The task: find the biaxial strain in the (001) plane at which Sc2TaNbO8 (Pnc2) has a band gap of 3.48 eV, give or take 0.01 eV. Each trial is an r2SCAN calculation run in VASP. Keep in mind that results can be obtained for -1.2, 0, +1.2 and +2.4 % only, so those are the settings we can check.

Run one is at +1.2 % and yields 3.35 eV.

The value is below the target, but a single run does not show the direction. A second run at 0 % gives 3.42 eV.

The last two runs define a straight line that meets the target at around -1.0 %. At -1.2 %, the closest setting, we get 3.48 eV.

This meets the target of 3.48 eV within the tolerance, which took three runs in all.